Setting the maximum gap near the Fermi level of WSeS (sheet) through the choice of share of Se replaced by As

We seek the share of Se replaced by As at which the maximum gap near the Fermi level of WSeS (sheet) reaches 1.653 eV within 0.010 eV, using calculations with PBE in CP2K. The accessible settings are limited to 0, 8.33, 14.29 and 25 %.

At 25 %, the first run yields 1.444 eV. With the first run at an end of the range and its value too low, the remaining candidates all lie on one side. 8.33 % comes next and yields 1.656 eV. The target of 1.653 eV is thus met within tolerance, after two runs. Between the runs, interpolation gives about 8.57 % for exactly 1.653 eV.